The target is a formation energy of −0.0127 eV/atom for CuAu5Sn6 (R-3), with a tolerance of 0.0070 eV/atom. We vary the share of Au replaced by Ag and compute each setting with PET-OMAD-S in UPET 0.3.1. Runs are possible only at 0, 20, 60, 80 and 100 %, and the search therefore stays within this set.

The first run, at 20 %, gives −0.1432 eV/atom.

Too low. A single run gives no direction, so we add a run at 60 %, which yields −0.0821 eV/atom.

The value moves toward the target but falls short, so we go further, to 80 %, and obtain −0.0278 eV/atom.

We keep the direction and extend it to 100 %. The result is 0.0086 eV/atom.

Between the adjacent settings 80 % and 100 % the result passes the target of −0.0127 eV/atom, but neither value is close enough. The best available is 80 %, which gives −0.0278 eV/atom. A linear estimate puts the target at about 88 %.

We collect every run from the steps above in the following table, in the order of execution.

| share replaced (%) | formation energy (eV/atom) |
|---|---|
| 20 | −0.1432 |
| 60 | −0.0821 |
| 80 | −0.0278 |
| 100 | 0.0086 |